Selection of crystals that contain boron by minimum direct gap

This entry searches 11 crystals that contain boron for a minimum direct gap of 0.8 eV, allowing a deviation of 0.1 eV. Each candidate is calculated separately with optB88-vdW in CP2K. Before these calculations, the structures were relaxed with a different method, PBE.

As a guide, the table below gives the mean atomic mass, which is known for every candidate:

| candidate | mean atomic mass (u) |
|---|---|
| B6P (R-3m) | 14 |
| Al2InBN4 (Pm) | 29 |
| YAl2BN4 (Pm) | 26 |
| Al4GaBN6 (P3m1) | 23 |
| ScAl2BN4 (Pm) | 21 |
| AlB4Sb5 (Imm2) | 68 |
| B2PN (R3m) | 17 |
| ScAl4BN6 (P3m1) | 21 |
| Al2GaBN4 (Pm) | 24 |
| YAl4BN6 (P3m1) | 24 |
| ScGaBN3 (P3m1) | 28 |

For crystals that contain boron, previous results indicate that the minimum direct gap is mostly smaller where the mean atomic mass is higher. The choice of the next candidate is based on this trend.

Starting with ScAl2BN4, one obtains a minimum direct gap of 3.2 eV.

As the result exceeds the target, the next candidate should have a higher mean atomic mass. AlB4Sb5, with 68 u, gives 0.3 eV.

A lower mean atomic mass is called for, as the last value was too low. For Al2InBN4, with a mean atomic mass of 29 u, the calculation gives 2.1 eV.

The search is concluded with a negative result. According to the results so far and the rule applied, the mean atomic mass of the sought crystal ought to lie in the interval from 29 u to 68 u. Every untried candidate lies outside it. The closest value recorded is 0.3 eV, for AlB4Sb5.